# The pressure at which KScHf2O6 (Amm2) reaches a target band gap

The task is to set the pressure so that the band gap of KScHf2O6 (Amm2) is 6.444 eV, give or take 0.004 eV. We use GLLB-SC calculations in GPAW 26.7.0. The structures used here come from an earlier relaxation with PBE. Only the following settings are possible for the runs: 0, 2.5, 5, 7.5 and 10 GPa.

At 2.5 GPa, the first run gives 6.370 eV. The value is too low. With only one run, we do not know which direction helps. We try 5 GPa next and get 6.394 eV. A straight line through the last two runs reaches the target at about 10.2 GPa. The nearest setting we can use is 10 GPa. It gives 6.442 eV. This is within the tolerance of the target, so the search ends.